The question for LiTaO3 (R-3c) is this: at which pressure does its minimum direct gap come to 3.434 eV, within 0.008 eV? Calculations with PBEsol in Quantum ESPRESSO 7.5 will tell us. Here the choice is limited: a run can be performed at 0, 4, 8, 12 and 16 GPa, and at no other setting.

The search opens with a run at 0 GPa, which gives 3.341 eV. A value that is too low at an end of the range tells us which way to go, since settings exist on one side only. The next step is 4 GPa, and this run gives 3.388 eV. If we draw a straight line through the last two results, it meets the target at roughly 7.9 GPa. We therefore run at 8 GPa, the closest setting available, and obtain 3.431 eV. That falls within the tolerance, so no further runs are needed, and the search is complete after three runs.